Searching crystals of space group P3m1 for a wanted minimum direct gap

This search covers 12 crystals of space group P3m1. The target is a minimum direct gap of 0.385 eV, within 0.090 eV. We run MS2 in GPAW 26.7.0 for one candidate at a time.

We already know the volume per atom of every candidate from earlier calculations:

```json
[
  {"candidate": "In3AsP2", "volume per atom (Å³)": 26.473},
  {"candidate": "AlB2AsP2", "volume per atom (Å³)": 15.081},
  {"candidate": "Cd2TeS", "volume per atom (Å³)": 29.544},
  {"candidate": "Zn5CdSe2S4", "volume per atom (Å³)": 21.477},
  {"candidate": "SrGaSiH", "volume per atom (Å³)": 18.828},
  {"candidate": "Al2GaAs3", "volume per atom (Å³)": 22.965},
  {"candidate": "Ga3As2P", "volume per atom (Å³)": 22.207},
  {"candidate": "ZnCdHgSe3", "volume per atom (Å³)": 26.696},
  {"candidate": "CdHgS2", "volume per atom (Å³)": 25.767},
  {"candidate": "Al2AsP", "volume per atom (Å³)": 21.706},
  {"candidate": "GaBN2", "volume per atom (Å³)": 8.801},
  {"candidate": "MgZnSe2", "volume per atom (Å³)": 24.413}
]
```

Among crystals of space group P3m1, the minimum direct gap is mostly smaller where the volume per atom is larger. This is known from earlier results. We choose candidates with it in mind.

Candidate 1 is MgZnSe2. We get a minimum direct gap of 2.085 eV.

The value is above the target. So the next crystal should have a larger volume per atom. Cd2TeS has 29.544 Å³, and it gives 0.377 eV.

So this crystal is the one we wanted. We stop.